Finding the biaxial strain in the (001) plane that gives LaMg (CsCl type) a chosen Fermi velocity

Using PBE in the unnamed code, I searched for the biaxial strain in the (001) plane at which LaMg (CsCl type) has a Fermi velocity of 3.50 ×10⁵ m/s, with a tolerance of 0.01 ×10⁵ m/s. In practice, runs were possible at the following settings and no others: -3, -2, -1 and 0 %.

The first run, at 0 %, gives 3.46 ×10⁵ m/s.
The first run used the setting at one end of the available range, and the value it gave was too low. This meant that only the settings on one side of it were left to try, so the next run used -2 %, which gave 3.54 ×10⁵ m/s.
The last two runs, joined by a straight line, point to about -1.0 %. At -1 %, the closest setting to that, the value is 3.50 ×10⁵ m/s.
As this falls within the tolerance, no further runs were needed.